### Target ionisation energy of SrH2 (fluorite): scan over thickness of a film with (111) faces

This search looked for the thickness of a film with (111) faces at which SrH2 (fluorite) had an ionisation energy of 4.61 eV, within 0.02 eV. All runs used HSE06@PBE in GPAW 26.7.0. The calculations started from crystal structures that had been relaxed with PBE. Runs could be carried out only at 6.8, 10.2, 13.5 and 16.9 Å.

A first run was made at 6.8 Å. It gave 4.98 eV. The first result, obtained at the end of the available range, was too high. Only one direction was left to search, and 10.2 Å was tried next. It gave 4.79 eV. That moved toward the target without reaching it, and we continued to 13.5 Å, which gave 4.68 eV. Since the last step had not gone far enough, the next run was at 16.9 Å. The result was 4.62 eV. That result was close enough to 4.61 eV, so the search stopped after four runs.

The following table records every run, in the sequence in which it was done.

```
thickness (Å)  ionisation energy (eV)
6.8                              4.98
10.2                             4.79
13.5                             4.68
16.9                             4.62
```